**Search over strain along [100] under uniaxial stress for a target volume per atom of Ag3Sb (Pmm2)**

At which strain along [100] under uniaxial stress does the volume per atom of Ag3Sb (Pmm2) reach 18.818 Å³, within 0.009 Å³? PBEsol calculations in VASP are used to find out. Only -1.6, -0.8, 0, +0.8 and +1.6 % can be used as settings for the runs.

The search begins at +1.6 %, with a result of 18.911 Å³. Because stretching a crystal usually gives it more volume, a value that is too high points to 0 % as the next setting. That run gives 18.839 Å³. A straight line through the two latest results crosses the target at roughly -0.47 %. With -0.8 % as the nearest available setting, the run gives 18.796 Å³. Neither -0.8 % nor 0 % gives a result within the tolerance, although the target of 18.818 Å³ lies between them and no setting exists in between. The best is 0 %, with 18.839 Å³. A straight line through both results meets the target at roughly -0.39 %.